# Selecting crystals of space group C2/m by mean nearest-neighbour distance

The mean nearest-neighbour distance of 12 crystals of space group C2/m is calculated one by one with r2SCAN+D3(BJ) in VASP until one comes to 2.449 Å within 0.040 Å. The mean atomic mass is already known for each candidate:

| candidate | mean atomic mass (u) |
|---|---|
| ZrSnS4 | 56.36 |
| Sb2Te2Se | 115.54 |
| GaB3N4 | 19.77 |
| InSb2S4Cl | 65.25 |
| W2Se3S | 106.11 |
| Sn2SeS3 | 68.76 |
| BiSbTe2Se | 132.98 |
| HfMo2O8 | 45.31 |
| SiCl3 | 33.61 |
| Sb2Te3 | 125.26 |
| BiBr3 | 112.17 |
| Zr4HfPtS12 | 62.40 |

Among crystals of space group C2/m, a higher mean atomic mass has mostly gone with a larger mean nearest-neighbour distance in earlier results. The choice of the next candidate relies on this, within crystals of space group C2/m only. A first calculation for HfMo2O8 yields 1.787 Å. The result falls short of the target. Next is W2Se3S, whose mean atomic mass is higher at 106.11 u, and it gives 2.466 Å. The search stops here, since this crystal meets the target. Total: two runs.